# Finding the biaxial strain in the (11-20) plane that gives Si4SnC5 (R3m) a desired mean nearest-neighbour distance

At which biaxial strain in the (11-20) plane does the mean nearest-neighbour distance of Si4SnC5 (R3m) come to 1.935 Å, within a tolerance of 0.001 Å? To answer this, a series of GFN1-xTB calculations was run in tblite. Calculations are available only at 0, +1.2, +2.4 and +3.6 %, so the answer can be given only in terms of these settings.

The first run, at +2.4 %, gives 1.956 Å. The present value is too high. Given that stretching a crystal usually moves its atoms apart, the appropriate step is towards 0 %, and the run at that setting returned 1.935 Å. With this value inside the tolerance, the search is complete, having taken two runs in total.